**Selecting from crystals that contain nitrogen by elastic constant C12**

This search goes through 14 crystals that contain nitrogen, calculating the elastic constant C12 of each in turn with PET-OMAD-S in UPET 0.3.1, until one reaches 197.0 GPa within 6.0 GPa. Listed below is the formation energy for each candidate, taken from earlier calculations.

| candidate | structure | formation energy (eV/atom) |
|---|---|---|
| Sc4AlN5 | I4/mmm | −1.89 |
| Ga3AsPN | P3m1 | −0.19 |
| YIn2N3 | P-3m1 | −0.53 |
| ZrTa2N3 | P-62m | −1.44 |
| Pb2NCl | R-3m | −0.11 |
| Hf3NbN4 | R-3m | −1.75 |
| HfTa2Nb2N5 | I4/mmm | −1.32 |
| Ga4PN3 | P-43m | −0.36 |
| TaW2N3 | P-6m2 | −0.65 |
| Ga4SbPN2 | I-42m | −0.07 |
| Al2SbP2N | I-4m2 | −0.22 |
| Mg2SiSnN4 | I-4 | −0.84 |
| HfMoN | P3m1 | −0.89 |
| TaN | WC type | −1.36 |

Among crystals that contain nitrogen, earlier results show that a higher formation energy mostly goes with a lower elastic constant C12, and the choice follows this. Starting with Pb2NCl gives 36.5 GPa. Below target, so the search moves to a lower formation energy: ZrTa2N3 at −1.44 eV/atom gives 193.1 GPa. This is the crystal that was looked for. It meets 197.0 GPa, and the search needed two runs.